We looked for the biaxial strain in the (0001) plane at which the density of Zr2TaNb2N5 (R3m) comes to 9.49 g/cm³, allowing a tolerance of 0.01 g/cm³. Each run used PBEsol in VASP. Calculations are available only at the following settings: -2.25, -1.5, -0.75 and 0 %.

The first run, at -0.75 %, gives 9.43 g/cm³. The value so far is too low. Since stretching a crystal usually lowers its density, the next setting to try is -1.5 %, which gives 9.49 g/cm³. The search is finished: the result lies within the tolerance, reached in two runs.